The task is to find, among 10 crystals that contain oxygen, one with a band gap of 1.33 eV within 0.08 eV. Candidates are calculated one after another using LDA in GPAW 26.7.0. The crystal structures had been relaxed with PBE before these calculations were carried out. The following table gives the known mean atomic mass for each candidate.

```
candidate   structure  mean atomic mass (u)
TaAlO4          P-4m2                  45.3
ScInCu2O4       P-3m1                  43.9
MgGeSn2O6          R3                  43.0
LaNbO4          P-4m2                  49.3
LaScAs2O8       I-4m2                  38.5
TiSnO4         P2_1/c                  38.4
ScInSi2O7          C2                  29.8
Zr2TiPb3O9       P3m1                  66.4
YScO3            P2/m                  36.4
TaPbAsO6         P312                  62.1
```

In earlier results for crystals that contain oxygen, crystals with a higher mean atomic mass have usually had a smaller band gap. The search makes use of this trend.

1. We start with ScInSi2O7. Its band gap is calculated to be 3.33 eV.
2. The value lies above the target, and the next choice is therefore LaNbO4, with a higher mean atomic mass of 49.3 u. Its result is 1.30 eV.

This is the crystal we were looking for, so the search stops here.